A target net spin moment per atom among crystals of space group Immm

Among 11 crystals of space group Immm, which has a net spin moment per atom of 0.33 μB? We accept a deviation of 0.03 μB. The net spin moment per atom comes from PBEsol calculations in Quantum ESPRESSO, one candidate at a time.

The density of states near the Fermi level of every candidate is known from earlier calculations. The table lists them.

| candidate | DOS within 0.2 eV of the Fermi level (states/eV per atom) |
|---|---|
| Co2NiCu2 | 0.93 |
| Co2Pd | 1.11 |
| Mn3Ga4 | 0.69 |
| Ti2CrN3 | 0.37 |
| Sr3Fe2O5 | 0.49 |
| Mn3Al4 | 0.71 |
| Ni2Pd | 1.61 |
| Sr3Mn2O5 | 0.17 |
| Co2Ni5 | 1.25 |
| Sc3FeC4 | 0.38 |
| Mn3B4 | 0.63 |

Among crystals of space group Immm, those with a higher density of states near the Fermi level mostly have a larger net spin moment per atom, according to earlier results. The search follows this. First comes Co2NiCu2, with a result of 0.71 μB. The result exceeds the target, so a lower density of states near the Fermi level is needed. Sr3Fe2O5 has 0.49 states/eV per atom and gives 0.50 μB. This lies above the target. We move to a lower density of states near the Fermi level and pick Ti2CrN3 (0.37 states/eV per atom). It gives 0.32 μB. The target was 0.33 μB, and this crystal meets it. We stop after three runs.